On the share of Al replaced by Ga required for a given lattice parameter a of AlBPN (P-6m2)

At what share of Al replaced by Ga does the lattice parameter a of AlBPN (P-6m2) reach 3.199 Å, to within 0.002 Å? This question is addressed here by calculations with PBE+D3(BJ) in VASP. The set of settings at which calculations were possible is limited to 0, 33.3, 66.7 and 100 %.

The search begins at 0 %, where the value obtained is 3.157 Å. A value that is too low at an extreme setting leaves only one direction open. Accordingly, 33.3 % was examined next, and it gave 3.171 Å. A linear estimate from the last two runs places the target near 100 %. The closest setting that can be used is 100 %, and there the value is 3.199 Å. The result is therefore within the tolerance, and the search concludes.